## A target transverse speed of sound among crystals that contain gallium

We search among 11 crystals that contain gallium for one with a transverse speed of sound of 2.467 km/s within 0.060 km/s, computing one candidate at a time with PET-MAD-S 1.6 in UPET 0.3.1.

The following table gives the known mean atomic mass of each candidate:

```
candidate,mean atomic mass (u)
Al2Ga2BiSb3 (Pmm2),96.0
GaInAsN (Pm),68.4
AlGa2BiAs2 (I-4m2),87.5
AlGa4Sb5 (R3m),91.5
GaBSbN (Pmn2_1),54.1
Ga7Sb5As2 (R3m),89.1
AlGa3PN3 (Cm),38.6
Ga2In2Sb3As (Pm),101.2
GaInSbAs (R3m),95.3
AlGaS3 (Cm),38.6
Mg2GaAgSe2S2 (Pmn2_1),56.0
```

Among crystals that contain gallium, a higher mean atomic mass has mostly gone together with a lower transverse speed of sound in earlier results, and the search makes use of this. For AlGa4Sb5, the first candidate, we obtain a transverse speed of sound of 2.307 km/s. Since the result is too low, we go to a lower mean atomic mass: AlGa2BiAs2, at 87.5 u, gives 2.514 km/s. This crystal matches the target of 2.467 km/s, and the search stops after two runs.